Tuning the volume per atom of Hf2Se3S (P3m1) by varying the biaxial strain in the (0001) plane

Runs with MACE-MPA-0+D3(BJ) in MACE 0.3.16 are to find the biaxial strain in the (0001) plane at which the volume per atom of Hf2Se3S (P3m1) is 22.740 Å³, within 0.030 Å³. The settings are limited to -1.5, -1, -0.5 and 0 %.

The first setting, 0 %, gives 23.323 Å³. The value is too high. Since stretching a crystal usually gives it more volume, the next setting is -0.5 %, which gives 23.129 Å³.

The last two points, joined by a straight line, give about -1.50 %. Closest available is -1.5 %, giving 22.749 Å³. This is within tolerance, and the search ends after three runs.